Search for a target Debye temperature among crystals of space group Pm-3n

Which of 15 crystals of space group Pm-3n has a Debye temperature of 276.8 K, within 6.0 K? The Debye temperature is calculated for one candidate at a time with MACE-MPA-0 in MACE 0.3.16.

The table lists the known mean atomic mass of every candidate.

<table>
<tr><th>candidate</th><th>mean atomic mass (u)</th></tr>
<tr><td>Nb3Cd</td><td>97.78</td></tr>
<tr><td>Mn3Si</td><td>48.22</td></tr>
<tr><td>Ta3Pd</td><td>162.32</td></tr>
<tr><td>Hf3Pt</td><td>182.64</td></tr>
<tr><td>Ta3Ir</td><td>183.77</td></tr>
<tr><td>PtW3</td><td>186.65</td></tr>
<tr><td>Nb3In</td><td>98.38</td></tr>
<tr><td>Mo3Ge</td><td>90.12</td></tr>
<tr><td>Ta3Pt</td><td>184.48</td></tr>
<tr><td>TcW3</td><td>162.13</td></tr>
<tr><td>AgMo3</td><td>98.93</td></tr>
<tr><td>NiMo3</td><td>86.64</td></tr>
<tr><td>MnW3</td><td>151.61</td></tr>
<tr><td>Fe3As</td><td>60.61</td></tr>
<tr><td>Nb3Pt</td><td>118.45</td></tr>
</table>

The choice is guided by earlier results for crystals of space group Pm-3n, in which the Debye temperature is mostly lower where the mean atomic mass is higher.

Calculation begins with MnW3, whose Debye temperature is 289.9 K. Too high, so the search turns to a higher mean atomic mass, choosing TcW3 (162.13 u), which gives 339.1 K. The value for TcW3 runs against the expected trend, and mean atomic mass alone does not determine the outcome. To lower the result, PtW3, with a higher mean atomic mass of 186.65 u, is calculated next: 274.1 K. This crystal is therefore the one sought, and the search ends.